Using UPET 0.3.1 with PET-OMat-S, Debye temperature is calculated candidate by candidate to find which of 11 crystals of space group P2_1 reaches 508.5 K within 10.0 K. For each candidate, the volume per atom from earlier calculations is shown below.

| candidate | volume per atom (Å³) |
|---|---|
| CoIrGe2 | 14.146 |
| CoMoGe2 | 14.348 |
| NiRuSiGe | 13.030 |
| FePdSiGe | 13.446 |
| HfNbO4 | 11.517 |
| Al2CoNi | 12.188 |
| CoPtSiGe | 13.793 |
| WTeO6 | 13.594 |
| Mg2SiGeN4 | 11.443 |
| NaBiP2Se6 | 26.917 |
| CoPdSi2 | 12.584 |

The choice of candidates relies on a trend from earlier results for crystals of space group P2_1: a larger volume per atom mostly goes with a lower Debye temperature.

The first candidate, NiRuSiGe, gives a Debye temperature of 422.0 K. A smaller volume per atom is needed, and Mg2SiGeN4 (11.443 Å³) is calculated next, returning 743.0 K. From a straight line through the two latest points, the target lies near a volume per atom of 12.602 Å³. We calculate CoPdSi2, at 12.584 Å³, and obtain 387.6 K. Linear estimation from the latest pair suggests a volume per atom near 12.196 Å³, so Al2CoNi (12.188 Å³) is next, yielding 502.6 K. Matching the target of 508.5 K, this crystal is the one sought, found after four runs.